Goal of this workflow: a volume per atom of 10.60 Å³ (within 0.02 Å³) for SiC (P6_3mc), reached by adjusting the strain along [11-20] under uniaxial stress. Each run is a PBE calculation in VASP 6.6.1. The settings available for a run are -3, -1.5, 0, +1.5 and +3 %, and nothing in between.

We start at 0 % and get 10.50 Å³. We know that stretching a crystal usually gives it more volume. With the current value too low, the workflow steps to +3 % and obtains 10.72 Å³.

From the last two runs, a linear estimate lands at about +1.4 %. The closest setting we have is +1.5 %. There the value is 10.61 Å³. The result falls within the tolerance, which completes the search.